**Locating a wanted formation energy among crystals of space group R32**

One candidate at a time, calculations with PBEsol in VASP 6.6.1 determine the formation energy until one of 8 crystals of space group R32 gives -2.98 eV/atom within 0.10 eV/atom. For each candidate, the mean nearest-neighbour distance is already known from earlier calculations:

<table>
<tr><th>candidate</th><th>mean nearest-neighbour distance (Å)</th></tr>
<tr><td>CdSnO3</td><td>2.11</td></tr>
<tr><td>GaInS3</td><td>2.47</td></tr>
<tr><td>Ta3Nb3Sn2</td><td>2.71</td></tr>
<tr><td>Sc5BN6</td><td>1.86</td></tr>
<tr><td>YAlSe3</td><td>2.63</td></tr>
<tr><td>LaYAl2O6</td><td>1.98</td></tr>
<tr><td>Mg6P3BrCl2</td><td>2.59</td></tr>
<tr><td>Sc5AlN6</td><td>2.06</td></tr>
</table>

For crystals of space group R32, earlier results link a larger mean nearest-neighbour distance to a higher formation energy in most cases. The choice of the next candidate follows this trend.

The search starts with LaYAl2O6, whose formation energy comes out at -3.43 eV/atom. Since the value lies below the target, the search picks CdSnO3, whose mean nearest-neighbour distance of 2.11 Å is larger. It gives -1.48 eV/atom. A straight line through the last two results puts the target at a mean nearest-neighbour distance of about 2.01 Å. Among the remaining candidates, Sc5AlN6 comes nearest (2.06 Å) and gives -1.82 eV/atom. The search ends without a match. The results so far and the rule that guides the search place the wanted crystal at a mean nearest-neighbour distance between 1.98 Å and 2.06 Å, but no untried candidate falls in that range. The closest result belongs to LaYAl2O6, at -3.43 eV/atom.